Take Ir (fcc). We change its pressure until the Fermi velocity is 7.80 ×10⁵ m/s, within 0.01 ×10⁵ m/s. The calculations are PBE, done in VASP. Nothing between the listed points is computed. The available settings are 0, 2.5, 5 and 7.5 GPa.

The search begins at 2.5 GPa, which gives 7.66 ×10⁵ m/s. We are below the target. To learn which way to move, we run at 0 GPa. The result is 7.58 ×10⁵ m/s. From a straight line through the last two runs, the target sits at roughly 6.9 GPa. Running at 7.5 GPa, the closest option, gives 7.80 ×10⁵ m/s. This is close enough to 7.80 ×10⁵ m/s. We are done, after three runs.